B2SbAs (P-4m2): finding the share of Sb replaced by Bi that gives a chosen density

We seek the share of Sb replaced by Bi at which the density of B2SbAs (P-4m2) comes to 6.5 g/cm³, within 0.1 g/cm³. Each run is a calculation with PBE in VASP 6.6.1. Runs are possible at 0, 25, 50, 75 and 100 % and at no other setting.

We begin at 25 %. The result is 6.1 g/cm³. The first result is too low. A second run at 0 % is needed to see the trend, and it gives 5.6 g/cm³.

A linear estimate from the last two runs puts the target near 45 %. We run at 50 %, the closest available setting, and obtain 6.5 g/cm³. The result falls within the tolerance around the target. The search is complete after three runs.